At which biaxial strain in its plane does GeS2 (single layer) have an ionisation energy of 5.64 eV, within 0.01 eV? We answer this question with PBE calculations in GPAW. Only the settings -0.8, 0, +0.8 and +1.6 % are open to us for calculations.

We begin with a run at 0 %, which gives 5.68 eV.

Because the result is too high and one run gives no direction, we add a run at +1.6 %, which yields 5.80 eV.

The last two runs suggest, by a straight line, that the target lies at about -0.53 %. We therefore run at -0.8 %, the closest available choice, and get 5.62 eV.

The search ends here without a setting that works. Between -0.8 % and 0 % the result crosses 5.64 eV, but both values fall outside the tolerance. Of the two, -0.8 % comes closest with 5.62 eV. A straight line between them hits the target at roughly -0.53 %.